Searching crystals that contain cadmium for a chosen formation energy

The task is to find which of 14 crystals that contain cadmium has a formation energy of -1.553 eV/atom, to within 0.090 eV/atom. Calculations with PBE+U in VASP give the formation energy of one candidate at a time.

The known mean atomic mass of the candidates is collected in the following table.

```
candidate    structure  mean atomic mass (u)
Gd6Cd4Ni13       Im-3m                  93.7
CdCo2B2O7          R3c                  30.3
CdFe2F8           I422                  34.2
RbCdNiF6          Imma                  41.2
VCd3RhO6           P-1                  53.4
Mn4CdCo3O12       Im-3                  35.0
MnCdFeO4          Pnma                  41.0
NaCdFe2F9         C2/c                  32.2
TiMnCdO4          Imma                  39.9
CsGdCdTe3         Cmcm                 130.9
Na2CdFeF7         Imma                  31.6
K2CdCoF6            C2                  36.4
Gd2CdNi2        P4/mbm                 108.9
CdCo6O8         I4/mmm                  39.6
```

For crystals that contain cadmium, earlier results link a higher mean atomic mass to a higher formation energy in most cases, and the search relies on this link.

The search starts with NaCdFe2F9, whose formation energy comes out at -2.666 eV/atom. Since the value is too low, the search moves to Gd6Cd4Ni13, whose mean atomic mass is higher at 93.7 u. Its result is -0.289 eV/atom. A straight line through the last two results puts the target at a mean atomic mass of about 61.0 u. Of the candidates left, VCd3RhO6 comes nearest with 53.4 u, and it gives -1.531 eV/atom. This crystal fits the target of -1.553 eV/atom, and the search concludes after three runs in total.